The question addressed is which of 8 crystals that contain hydrogen has a minimum direct gap of 4.0 eV, within 0.1 eV. The minimum direct gap is calculated one candidate at a time with B3LYP in VASP. All calculations were performed on structures previously relaxed with PBEsol.

Each candidate is listed below with its mean atomic mass, which was known beforehand.

| candidate | structure | mean atomic mass (u) |
|---|---|---|
| Sr2FeH6 | Fm-3m | 26.35 |
| YH3O3 | P6_3 | 19.99 |
| Ag2HIO | Pnma | 71.93 |
| AlHO2 | Pmn2_1 | 15.00 |
| Ca2FeH6 | Fm-3m | 15.78 |
| Mg2FeH6 | Fm-3m | 12.28 |
| Ca5As3H | P6_3/mcm | 47.35 |
| ScH3O3 | P6_3/m | 13.71 |

For crystals that contain hydrogen, it is known from earlier results that a higher mean atomic mass mostly goes with a smaller minimum direct gap. Candidates are chosen with this in mind.

1. A first calculation was made for Ca2FeH6, giving 4.2 eV.
2. Since the result was too high, YH3O3 was chosen next for its higher mean atomic mass of 19.99 u. A value of 6.3 eV was obtained.
3. Contrary to the rule of thumb, YH3O3 gave a value further from the target, which shows that the mean atomic mass does not decide the matter alone. The search was then continued. Since the result was too high, Ca5As3H was chosen next for its higher mean atomic mass of 47.35 u. A value of 1.7 eV was obtained.
4. The value is too low. The search moves to a lower mean atomic mass. For Sr2FeH6, with 26.35 u, the result is 4.1 eV.

This is the crystal that was looked for, and no further candidates are examined. In total, four runs were required.